### The formation energy of crystals that contain sulfur: a search for a target value

We search among 13 crystals that contain sulfur for one whose formation energy equals −1.399 eV/atom to within 0.020 eV/atom. Each candidate is calculated in turn, using revPBE in GPAW 26.7.0. From earlier calculations, we know the volume per atom of each candidate. The values are collected in the table below.

| candidate | structure | volume per atom (Å³) |
|---|---|---|
| Ge2Se3S | C2 | 30.4 |
| Hf3P2S3 | P-62m | 19.9 |
| KNbS3 | R3m | 25.1 |
| MgSnS2 | P4/mmm | 22.2 |
| Pb4TeSe2S | I4/mmm | 31.5 |
| MgZn2SeS2 | P3m1 | 22.8 |
| MgPb2SeS2 | Immm | 25.5 |
| MgPbSeS | R3m | 24.4 |
| Hf3AsPS3 | P-6 | 20.4 |
| HfS | WC type | 17.5 |
| ZnIn2S4 | spinel | 22.6 |
| HfS | wurtzite | 21.3 |
| MgSnSeS | R3m | 23.7 |

Earlier results for crystals that contain sulfur show that those with a larger volume per atom mostly have a higher formation energy as well. This trend guides the choice of which candidate to try next. The first candidate is MgSnSeS, and its formation energy comes out as −0.763 eV/atom. Since the value lies above the target, we turn to a crystal with a smaller volume per atom, namely HfS (WC type) with 17.5 Å³, and obtain −1.404 eV/atom. With that, the search is over, since this crystal matches the target within the tolerance after two runs.